**LaAlO3 (cubic perovskite): locating a target density as a function of biaxial strain in the (001) plane**

The biaxial strain in the (001) plane at which the density of LaAlO3 (cubic perovskite) reaches 6.723 g/cm³, within 0.010 g/cm³, is determined from PBEsol calculations performed with Quantum ESPRESSO 7.5. The search was confined to the discrete settings -2.25, -1.5, -0.75 and 0 %.

At 0 %, a value of 6.599 g/cm³ is obtained.
The current value was too low. Given that stretching a crystal usually lowers its density, a run at −0.75 % was carried out, and 6.662 g/cm³ was found.
Linear estimation based on the last two runs gives a setting of about −1.48 %. The run at −1.5 %, the closest available, results in 6.726 g/cm³.
This result is within the tolerance, so the search was concluded.